The question is at which biaxial strain in the (001) plane the mean nearest-neighbour distance of MnCdSeS (Cm) reaches 2.5005 Å, within 0.0004 Å. Calculations with SevenNet-0 in SevenNet are used to answer it. Only the settings -1.5, -1, -0.5 and 0 % were available for the calculations.

The first run, at 0 %, gave 2.5087 Å. It is known that stretching a crystal usually moves its atoms apart. As the present value is too high, the search moved to -0.5 %, which gave 2.5058 Å. A linear estimate from the last two results places the target near -1.41 %. The run at -1.5 %, the closest setting available, gave 2.5003 Å. The target is thus met within the tolerance, and the search concludes.